Selecting one of the crystals of three elements by its maximum zone-centre phonon frequency without LO shift

Goal: among 13 crystals of three elements, find one with a maximum zone-centre phonon frequency without LO shift of 374 cm⁻¹ within 20 cm⁻¹. The maximum zone-centre phonon frequency without LO shift is computed with PBEsol+D3(BJ) in GPAW 26.7.0 for one candidate after another. The candidates and their mean nearest-neighbour distances, taken from earlier calculations, are listed below.

```
candidate,structure,mean nearest-neighbour distance (Å)
GaCuO2,P6_3/mmc,1.88
Al2GaAs3,I-4m2,2.44
Al3AsP2,P3m1,2.37
GaIn3N4,P-43m,2.04
CdSnTe2,P4/mmm,3.02
Zn2TeSe,R3m,2.46
Hg4TeSe3,P-43m,2.66
Cs2BrCl,R-3m,3.43
GaInP2,P3m1,2.40
NaCdF3,cubic perovskite,2.34
Zn4TeSe3,P-43m,2.45
NaICl2,R-3m,2.69
MgZnSe2,P-6m2,2.49
```

Earlier results for crystals of three elements show that those with a larger mean nearest-neighbour distance mostly have a lower maximum zone-centre phonon frequency without LO shift. This relation guides the choice among the candidates.

1. I began with GaCuO2. Its maximum zone-centre phonon frequency without LO shift comes out as 778 cm⁻¹.
2. That is too high, so the next candidate should have a larger mean nearest-neighbour distance. I chose NaICl2, whose mean nearest-neighbour distance is 2.69 Å. It gives 265 cm⁻¹.
3. A straight line through the last two points gives a target mean nearest-neighbour distance of roughly 2.52 Å. Among those left, MgZnSe2 is closest at 2.49 Å, and its result is 335 cm⁻¹.
4. A straight line through the last two results puts the target at a mean nearest-neighbour distance of about 2.38 Å. Of the remaining candidates, Al3AsP2 comes nearest (2.37 Å), and it gives 447 cm⁻¹.
5. From the last two runs, a straight line reaches the target at a mean nearest-neighbour distance of about 2.45 Å. I took Zn4TeSe3 (2.45 Å), the nearest one left, and got 221 cm⁻¹.
6. The value lies below the target, which points to a smaller mean nearest-neighbour distance. The next candidate is GaInP2, with 2.40 Å, and it yields 371 cm⁻¹.

That matches the target of 374 cm⁻¹, and the search ends after six runs.